Among 14 crystals of four elements, a crystal with an effective hole mass of 1.13 mₑ, within 0.05 mₑ, is sought. Each effective hole mass comes from an r2SCAN calculation in VASP, done one candidate after another. Values of the band gap from earlier calculations are collected below for all candidates.

```
candidate    structure  band gap (eV)
Cd3Pb3SeS5        P3m1           0.76
NaPCO              R3m           2.80
NaLiY2Se4           Cm           1.79
Hf2TiSiO8         Cmm2           2.55
Al3GaCd2Se8         C2           2.34
CdPb4Te4S          R3m           0.81
YSc3Al2N6         Pmm2           0.90
CsRbTl2Cl6       F-43m           1.19
MgSnTeSe          Ima2           0.53
Mg4Si3GeN8          P1           4.37
Si2GeSnS8           P3           1.25
Li5PS4Cl2         Amm2           3.16
Zn7HgTe7Se          Pm           1.00
La2LuScO6           R3           3.99
```

The choice is guided by earlier results for crystals of four elements: those with a larger band gap mostly have a larger effective hole mass.

The search begins with NaPCO, which gives 1.24 mₑ. Too high. Next comes Hf2TiSiO8, whose band gap is smaller at 2.55 eV, and it gives 2.25 mₑ. The result for Hf2TiSiO8 moved away from the target, against the rule of thumb, so band gap is not all that counts. The search goes on. MgSnTeSe follows, as its band gap of 0.53 eV is smaller and the last result was too high. The result is 0.27 mₑ. From a linear estimate through the last two results, the target lies near a band gap of 1.41 eV. The closest remaining candidate is Si2GeSnS8, at 1.25 eV, giving 1.08 mₑ. With the target of 1.13 mₑ met within the tolerance, this crystal is the one that was looked for.